**Finding the right thickness of a film with (110) faces for a chosen ionisation energy in SrMgSe2 (P4/mmm)**

At what thickness of a film with (110) faces does the ionisation energy of SrMgSe2 (P4/mmm) reach 4.86 eV, to within 0.02 eV? Calculations with PBEsol in GPAW answer the question. Each structure had first been relaxed with r2SCAN, a separate method from that used for the calculations themselves. Only certain settings are open to the calculations here, namely 5.9, 8.9, 11.8 and 14.8 Å.

A first calculation at 11.8 Å comes out at 4.60 eV. That is too low, and a single run does not show which way to go, so a second is made at 14.8 Å. It gives 4.53 eV.

Since the result moved the wrong way, 5.9 Å, on the opposite side, comes next, with 4.87 eV. That is within the tolerance, so the search stops here.